**Screening crystals of three elements for a chosen density**

The task: find which of 13 crystals of three elements reaches a density of 1.6 g/cm³, within 0.2 g/cm³, calculating one candidate at a time with PBE in VASP.

Each candidate comes with a known mean atomic mass, listed below.

```
candidate	structure	mean atomic mass (u)
LiBiO	P6_3/mmc	77.31
Al3FeCo2	P-3m1	42.44
Sn3TeS2	P6/mmm	91.31
SiB4N	P4/mmm	14.22
Hf2SnS3	P6/mmm	95.31
TeS2F2	P6/mmm	45.94
NaTbC	P-6m2	64.64
YSb3As4	Pm-3m	94.23
Sn2H3Br	C2/m	53.39
La2SnO4	I4/mmm	65.79
K2WF	P6_3/mmc	70.26
Ca5SnN	P3m1	47.59
HfW2Te2	P4/mmm	160.27
```

The choice is guided by earlier results for crystals of three elements: where the mean atomic mass is higher, the density is mostly higher as well.

For LiBiO, the first candidate, the density is 7.6 g/cm³. This is more than the target, which points toward a lower mean atomic mass. SiB4N, with 14.22 u, gives 1.7 g/cm³. Being close enough to 1.6 g/cm³, this crystal ends the search.